## Searching among crystals that contain hafnium for a prescribed formation energy

Among 14 crystals that contain hafnium, a crystal with a formation energy of -3.2265 eV/atom within 0.1000 eV/atom is sought. The candidates are calculated one after another with r2SCAN in GPAW. The mean atomic mass is already known for each candidate and is listed in the following table.

```json
[
  {"candidate": "NaHfNbPbO6 (F-43m)", "mean atomic mass (u)": 60},
  {"candidate": "HfTaSi (P3_212)", "mean atomic mass (u)": 129},
  {"candidate": "HfPtSi2 (Pmn2_1)", "mean atomic mass (u)": 107},
  {"candidate": "HfTiCN (P4/mmm)", "mean atomic mass (u)": 63},
  {"candidate": "Hf2TaIrO8 (Cmm2)", "mean atomic mass (u)": 72},
  {"candidate": "HfNb3O8 (Pmmm)", "mean atomic mass (u)": 49},
  {"candidate": "HfCo6Si3Ge3 (P-6m2)", "mean atomic mass (u)": 64},
  {"candidate": "HfPbO3 (cubic perovskite)", "mean atomic mass (u)": 87},
  {"candidate": "ZrHfS4 (R-3m)", "mean atomic mass (u)": 66},
  {"candidate": "NaLaHf2O6 (Amm2)", "mean atomic mass (u)": 61},
  {"candidate": "Ba3Sc2HfO9 (P-3m1)", "mean atomic mass (u)": 55},
  {"candidate": "HfMo2 (cubic Laves)", "mean atomic mass (u)": 123},
  {"candidate": "HfSiO4 (P-6m2)", "mean atomic mass (u)": 45},
  {"candidate": "ZrHfSiN3 (P3m1)", "mean atomic mass (u)": 57}
]
```

The choice of candidates was guided by earlier results for crystals that contain hafnium, according to which those with a higher mean atomic mass mostly show a higher formation energy.

The search is begun with HfPtSi2, giving -0.6118 eV/atom.

To lower the result, a crystal with a lower mean atomic mass is selected: HfNb3O8 (49 u). Its calculation yields -2.9697 eV/atom.

This result is too high, so a crystal with a lower mean atomic mass is taken next: HfSiO4, with a mean atomic mass of 45 u. It gives -3.1624 eV/atom.

The target of -3.2265 eV/atom is reached within the tolerance, and the search was completed after three runs with this crystal.